A target surface energy among films with (10-10) faces

The candidates are 10 films with (10-10) faces. The goal is a surface energy of 1.5 J/m², within 0.1 J/m². Each candidate is calculated separately with PBEsol in GPAW. Earlier calculations provide the starting data. The table lists the mean nearest-neighbour distance for each candidate.

```
candidate,crystal structure,film,mean nearest-neighbour distance (Å)
CoCu(10-10),NiAs type,4.3 Å,2.374
TaVC2(10-10),R-3m,5.3 Å,1.964
Ga6SbAs5(10-10),P31m,18.2 Å,2.464
Zr2HfN3(10-10),P-3m1,5.5 Å,2.072
AlAg(10-10),R-3m,5.1 Å,2.608
Ti2NbAl3(10-10),P-3m1,7.8 Å,2.654
LiNbS2(10-10),P6_3/mmc,8.7 Å,2.450
Li2Mg3Au(10-10),P-3m1,12.0 Å,2.766
CuAuSn2(10-10),P-3m1,14.7 Å,2.641
AlAs(10-10),wurtzite,6.9 Å,2.411
```

The choice of candidates is guided by earlier results for films with (10-10) faces. In these, the surface energy is mostly lower when the mean nearest-neighbour distance is larger.

1. Candidate one is Li2Mg3Au(10-10). It yields 0.9 J/m².
2. The result lies below the target. The search moves to a smaller mean nearest-neighbour distance. The next candidate is AlAg(10-10), with 2.608 Å. It yields 1.0 J/m².
3. The target is higher than this result. The next choice is LiNbS2(10-10), whose mean nearest-neighbour distance is smaller, at 2.450 Å. It gives 1.6 J/m².

This is the crystal the search was looking for. It was found after three runs.